This memo describes a search for the thickness of a film with (10-10) faces at which AlNi (R-3m) has a surface energy of 1.711 J/m², with a tolerance of 0.007 J/m². The calculations use EAM in LAMMPS. Only the following settings can be evaluated: 3.9, 4.7, 5.5 and 6.2 Å.

A first calculation at 4.7 Å yields 1.827 J/m². This is above the target. As a single run does not show in which direction to move, a second run is made at 3.9 Å. It gives 1.850 J/m². As the last step went the wrong way, the next setting, 5.5 Å, is chosen on the other side. It gives 1.795 J/m². The last step went in the right direction but not far enough. The next run, at 6.2 Å, gives 1.714 J/m². This meets the tolerance, and the search is complete after four runs.